To pin down the strain along [010] under uniaxial stress at which SiGe5N8 (Pm) had a transverse strain of 0.201 %, within 0.020 %, a series of PBEsol runs was made in Quantum ESPRESSO 7.5. Only a fixed set of settings was available for the simulations: -1, -0.5, +0.5 and +1 %.

The search began at +1 %, which gave −0.205 %. The value so far was too low. Since a crystal that is stretched in one direction usually shrinks across it, the next run used +0.5 %, which gave −0.102 %.

A linear estimate from the last two runs put the target near −0.97 %, so the run was made at −1 %, the closest setting available. It gave 0.205 %. This settled it: −1 % gave 0.205 %, meeting the target of 0.201 % after three runs.

The following table gathers the runs described so far, from first to last.

| strain (%) | transverse strain (%) |
|---|---|
| 1 | −0.205 |
| 0.5 | −0.102 |
| −1 | 0.205 |